Searching crystals that contain yttrium for a target volume per atom

This search looks for a volume per atom of 22.6 Å³, within 0.5 Å³, among 11 crystals that contain yttrium. Each candidate is calculated in turn with PBEsol in VASP 6.6.1.

For guidance, the known mean atomic mass of each candidate appears below.

| candidate | structure | mean atomic mass (u) |
|---|---|---|
| Y2ScAlInN5 | Imm2 | 43.46 |
| LuYSc2Ta4O16 | C2 | 55.57 |
| Y3AlN4 | Cmmm | 43.72 |
| Y2TiAlN4 | P-42m | 38.59 |
| Y2ZrHfO7 | Cm | 50.87 |
| YBiO3 | P3m1 | 69.18 |
| Y6CoBr10 | P-1 | 81.85 |
| LaYIn2O6 | P3m1 | 55.35 |
| YFe2Ge2 | I4/mmm | 69.17 |
| LaYGe4 | P6/mmm | 86.39 |
| YSc3Al2N6 | Pmm2 | 30.15 |

The choice of candidates follows a trend in earlier results for crystals that contain yttrium. There, a higher mean atomic mass mostly comes with a larger volume per atom.

Our first candidate, Y6CoBr10, yields 30.0 Å³.

The value lies above the target, so we move to a lower mean atomic mass. LuYSc2Ta4O16 has 55.57 u and gives 11.4 Å³.

A linear estimate from the last two results suggests a mean atomic mass near 71.39 u. The closest remaining candidate is YBiO3, with 69.18 u. Its result is 14.3 Å³.

The search ends without a match. The results so far and the search rule place the wanted crystal at a mean atomic mass between 69.18 u and 81.85 u. No untried candidate has a mean atomic mass in that range. The closest result was that of Y6CoBr10, at 30.0 Å³.